The aim here is to find the biaxial strain in the (010) plane that gives CuAuSn2 (Imm2) a density of 9.491 g/cm³, within 0.010 g/cm³. I ran the calculations with SevenNet-0 in SevenNet. The available settings are -1, 0, +1 and +2 %. No runs are possible between or beyond these values.

The search began at -1 %, with a result of 9.668 g/cm³.

At this point the result was too high. It is known that stretching a crystal usually lowers its density, and that told me which side to search on. The next setting was +1 %, with a result of 9.494 g/cm³. Since this lies within the tolerance, no further runs were needed. The search took two runs in total.